**Finding the pressure that sets the lattice parameter a of HgF2 (fluorite)**

Target: a lattice parameter a of 5.63 Å for HgF2 (fluorite), within 0.01 Å. Setting: pressure. Method: PBE in Quantum ESPRESSO 7.5. Calculations are available only at 0, 1.5, 3 and 6 GPa.

Run one uses 6 GPa and gives 5.52 Å. Because pressure usually shortens the lattice parameters, a result that is too low points to 1.5 GPa. That setting gives 5.60 Å. Drawing a straight line through the last two results points to about -0.2 GPa. At the nearest setting, 0 GPa, the result is 5.63 Å. This value is close enough to 5.63 Å. The search is complete after three runs.